### Mean nearest-neighbour distance of CoIr (Pm) as a function of biaxial strain in the (010) plane

A series of PET-OMat-S calculations with UPET 0.3.1 was used to identify the biaxial strain in the (010) plane at which the mean nearest-neighbour distance of CoIr (Pm) comes to 2.55 Å, within 0.01 Å. Calculations are available only at the following settings: -3, -2, -1 and 0 %.

The first setting, -2 %, gives a value of 2.51 Å. It is known that stretching a crystal usually moves its atoms apart. As the value so far was too low, the search moved to -1 %, where the result was 2.53 Å. From a linear estimate based on the last two runs, the target should be reached near 0.0 %. The run at 0 %, the nearest available setting, gives 2.55 Å. This lies within the tolerance of the target value, and the search therefore stops here.